Our goal is to find, among 12 crystals that contain hafnium, a crystal with a volume per atom of 17.3 Å³, to within 0.2 Å³. The volume per atom is calculated with LAK in VASP 6.6.1, one candidate at a time.

The mean atomic mass is known for each crystal on the list:

| candidate | mean atomic mass (u) |
|---|---|
| ZrHf2NbO8 (P-42m) | 56 |
| SrHf2PbO6 (P-6m2) | 75 |
| ZrHf4C4N (R3m) | 87 |
| Hf3Fe6Sn2C (P-3m1) | 93 |
| HfAlNi (P-62m) | 88 |
| HfAlPd2 (P6_3/mmc) | 105 |
| Li8HfO6 (R-3) | 22 |
| BaHfAl2O6 (P4/mmm) | 47 |
| HfC (rock salt) | 95 |
| BaSrHfPbO6 (F-43m) | 71 |
| ZrHfC2 (P4/mmm) | 73 |
| KScHf2O6 (I-42m) | 54 |

We can use a trend from earlier results: among crystals that contain hafnium, the mean atomic mass and the volume per atom mostly rise together. So when the volume per atom should be larger, we pick a candidate whose mean atomic mass is higher.

The first candidate is BaHfAl2O6, which gives 10.6 Å³.

As the result falls short of the target, HfAlPd2, with a higher mean atomic mass of 105 u, is calculated next and gives 17.4 Å³.

This is the one, so we stop the search here.